This search uses GFN1-xTB in tblite to find out at which share of W replaced by Mo the mean nearest-neighbour distance of W2SeS3 (single layer) comes to 2.4356 Å, within 0.0010 Å. For this, the options are 0, 25, 50, 75 and 100 %, with nothing outside that list.

The first run, at 75 %, gives 2.4496 Å. This is too high, and the right direction is not yet known. At 25 %, the second run gives 2.4353 Å. This result is within tolerance, and the search is done.